# Finding the share of As replaced by Sb that gives Al5GaAs5P (Pm) a chosen lattice parameter c

At which share of As replaced by Sb does the lattice parameter c of Al5GaAs5P (Pm) come to 10.2630 Å, within 0.0400 Å? The following runs with PBE in VASP settle this. Calculations are available only at the following settings: 0, 40, 60, 80 and 100 %.

At 0 %, the first calculation gives 9.8634 Å.

With the first result too low and the first setting already at the edge of the range, there is only one direction left to search. Running 60 % next gives 10.2890 Å. Since this is close enough to 10.2630 Å, within the tolerance, no further runs are needed. The search took two runs in total.